Among 8 crystals of space group R-3m, which has an elastic constant C13 of 36 GPa, within 6 GPa? To find out, we calculated the elastic constant C13 of one candidate at a time with MACE-MPA-0 in MACE 0.3.16.

Below, the candidates are listed together with their mean nearest-neighbour distance from earlier calculations.

\begin{tabular}{lr}
\hline
candidate & mean nearest-neighbour distance (Å) \\
\hline
Sn2SO3 & 2.209 \\
Hf5Si4N & 2.554 \\
Zr2Ti2CN3 & 2.213 \\
Zn2SbBr & 2.810 \\
Co3Pd2 & 2.559 \\
In2Ni3Cu3 & 2.581 \\
SrMgS2 & 2.769 \\
TiNbO4 & 2.142 \\
\hline
\end{tabular}

The choice is guided by earlier results for crystals of space group R-3m: those with a larger mean nearest-neighbour distance mostly have a lower elastic constant C13. We started with Zn2SbBr, which gives 29 GPa. The value lies below the target. A crystal with a smaller mean nearest-neighbour distance is therefore next: SrMgS2, whose mean nearest-neighbour distance is 2.769 Å. It gives 33 GPa. This crystal therefore meets the requirement, and no further candidates need to be calculated.